Looking through crystals that contain antimony for the required transverse speed of sound

This search covers 13 crystals that contain antimony. The target is a transverse speed of sound of 2.425 km/s, with a tolerance of 0.050 km/s, and I calculate the candidates singly with PBEsol in the unnamed code. The mean atomic mass of each candidate is already known and is listed below.

| candidate | mean atomic mass (u) |
|---|---|
| Al2In2SbAs3 (Pm) | 78.77 |
| Ga5Sb4As (R3m) | 91.06 |
| MgBiSbO6 (P4_2nm) | 50.12 |
| Si2Sb2O7 (Fd-3m) | 37.43 |
| In6Sb3As2P (P3m1) | 102.92 |
| Al5Sb3As2 (Imm2) | 65.00 |
| Al7Sb2As2P3 (R3m) | 48.23 |
| Ba2InSbO6 (P4/mmm) | 60.72 |
| CoSb3 (Im-3) | 106.05 |
| Ga2SbAsN2 (P3m1) | 60.69 |
| Al3SbAsP (Cm) | 51.43 |
| In3Sb2P (P3m1) | 103.16 |
| Al6Sb3AsP2 (Pmm2) | 55.34 |

I used a trend from earlier results for crystals that contain antimony. Those with a higher mean atomic mass mostly have a lower transverse speed of sound.

The first candidate is Al2In2SbAs3, with a transverse speed of sound of 2.490 km/s. Above target, so the next candidate is Ga5Sb4As, with a higher mean atomic mass of 91.06 u. It gives 2.402 km/s. I therefore ended the search here, since this is the crystal I set out to find.